### Finding the right pressure for a chosen lattice parameter a in Au5Sn (R32)

We look for the pressure that gives Au5Sn (R32) a lattice parameter a of 4.94 Å, within 0.01 Å. Each run is a PBEsol calculation in the unnamed code. Runs were possible at a fixed set of settings only. These were 0, 5, 10, 15 and 20 GPa.

The search begins at 10 GPa, with a result of 4.98 Å.

The search tries 15 GPa next and gets 4.94 Å. The reason for this choice is simple. The value was too high, and pressure usually shortens the lattice parameters.

The target is reached, and the search ends after two runs.